**Reaching a target band gap in PbO (P4/nmm) through the number of layers**

The task is to find the number of layers that gives PbO (P4/nmm) a band gap of 2.53 eV within 0.05 eV. Each run is an rVV10 calculation in the unnamed code. Calculations can only be done at 1, 2, 3 and 4 layers.

At 2 layers, the first calculation gives 1.90 eV.

The result lies below the target, so a second point is needed to find the direction. At 4 layers the value is 1.41 eV.

That moved away from the target, so I switched to 1 layer, on the opposite side, which gives 2.50 eV.

That result is within the tolerance of the target, which ends the search.

Here are all the runs described above, in the order they were made:

| layers | band gap (eV) |
|---|---|
| 2 | 1.90 |
| 4 | 1.41 |
| 1 | 2.50 |